One candidate at a time, PET-OMat-S calculations in UPET 0.3.1 give the transverse speed of sound of 13 crystals that contain tungsten, until one reaches 2.19 km/s within 0.07 km/s. For each candidate, the volume per atom is already known from previous calculations:

```json
[
  {"candidate": "CoCuW2", "structure": "P4/mmm", "volume per atom (Å³)": 13.6},
  {"candidate": "Nb5Cr4W", "structure": "P4/mmm", "volume per atom (Å³)": 15.4},
  {"candidate": "Al6Pt6W", "structure": "Cm", "volume per atom (Å³)": 16.3},
  {"candidate": "VW2Si3Ge3", "structure": "I4mm", "volume per atom (Å³)": 14.3},
  {"candidate": "VMn4Cr2W", "structure": "R-3m", "volume per atom (Å³)": 11.9},
  {"candidate": "TiW2", "structure": "I4/mmm", "volume per atom (Å³)": 16.2},
  {"candidate": "TaW5Mo2", "structure": "I4/mmm", "volume per atom (Å³)": 16.3},
  {"candidate": "TiRuWC", "structure": "P6_3mc", "volume per atom (Å³)": 12.9},
  {"candidate": "WC", "structure": "WC type", "volume per atom (Å³)": 10.6},
  {"candidate": "TaW4Mo3", "structure": "Cmmm", "volume per atom (Å³)": 16.2},
  {"candidate": "TiV2WO8", "structure": "P2", "volume per atom (Å³)": 11.0},
  {"candidate": "WSBr", "structure": "F-43m", "volume per atom (Å³)": 21.5},
  {"candidate": "VW2N3", "structure": "Amm2", "volume per atom (Å³)": 9.8}
]
```

For crystals that contain tungsten, previous calculations show a trend: as the volume per atom rises, the transverse speed of sound mostly falls. A larger volume per atom therefore suggests a lower transverse speed of sound.

The first candidate is WC, with a transverse speed of sound of 4.15 km/s.

This is too high, so a crystal with a larger volume per atom is next: Al6Pt6W, with 16.3 Å³. It gives 2.19 km/s.

This result lies within the tolerance, which identifies the crystal being searched for.